Among 12 crystals of space group Pmmm, a crystal is sought whose formation energy equals −1.467 eV/atom to within 0.100 eV/atom. Candidates are calculated one after the other with r2SCAN in VASP 6.6.1. For each candidate, the volume per atom has been obtained in earlier calculations. These values are as follows.

| candidate | volume per atom (Å³) |
|---|---|
| Ba2LaAg3O7 | 15.83 |
| In3Ag12Au | 18.13 |
| ZrHf3Se8 | 23.28 |
| HfSiSn2O8 | 11.21 |
| ZrHfTi2Si4 | 16.07 |
| Y3InN4 | 14.21 |
| Ta3Al5 | 16.10 |
| HfTi2MoO8 | 11.24 |
| ZnCd3O4 | 12.38 |
| Si2GeSnO8 | 9.35 |
| HfTiSi2O8 | 9.73 |
| WSi2GeO8 | 9.17 |

For crystals of space group Pmmm, earlier results indicate that the formation energy is mostly higher where the volume per atom is larger. The choice of the next candidate follows this.

The first crystal calculated is Ta3Al5, with the result −0.271 eV/atom.

Since the value is too high, a candidate with a smaller volume per atom follows, namely HfSiSn2O8 with 11.21 Å³. The calculation gives −2.485 eV/atom.

A straight line through the last two results puts the target at a volume per atom of about 13.46 Å³. Of those left, Y3InN4 comes nearest (14.21 Å³), and it gives −1.498 eV/atom.

This crystal is the one looked for, and no further candidates need to be examined.